A screen of crystals of space group P-6m2 for a target elastic constant C11

Our target is an elastic constant C11 of 116 GPa, within 10 GPa, among 12 crystals of space group P-6m2. Candidates are calculated one at a time with rVV10 in the unnamed code.

The mean nearest-neighbour distance of each candidate is known from earlier calculations and is listed below.

| candidate | mean nearest-neighbour distance (Å) |
|---|---|
| BN | 1.4528 |
| NbWMo2S8 | 2.4534 |
| VSbS4 | 2.5547 |
| ReSeS | 2.4939 |
| NbWTe4 | 2.8041 |
| WMoSe2S2 | 2.5045 |
| AlN | 1.8167 |
| W3MoSe8 | 2.5724 |
| WMoSe4 | 2.5715 |
| TiMoTe4 | 2.7908 |
| TiMo3Te8 | 2.7771 |
| W3MoTe8 | 2.7667 |

We are guided by earlier results for crystals of space group P-6m2, in which a larger mean nearest-neighbour distance mostly came with a lower elastic constant C11. The search starts with TiMoTe4, which gives 91 GPa. This is too low, so we turn to a crystal with a smaller mean nearest-neighbour distance: W3MoTe8, whose mean nearest-neighbour distance is 2.7667 Å. It gives 120 GPa. The result falls within the tolerance, so this is the crystal the search was after.